Using SevenNet-0 in SevenNet, I searched for the share of In replaced by Ti at which In2O3 (R-3c) has a formation energy of −1.5683 eV/atom, within 0.0700 eV/atom. Keep in mind that calculations could only be done for 0, 25, 50, 75 and 100 %.

First try: 50 %, which gives −2.2283 eV/atom. Since the value is too low and a single point gives no direction, I tried 0 % next, which gives −1.5967 eV/atom. That matches −1.5683 eV/atom within tolerance, so the search is done.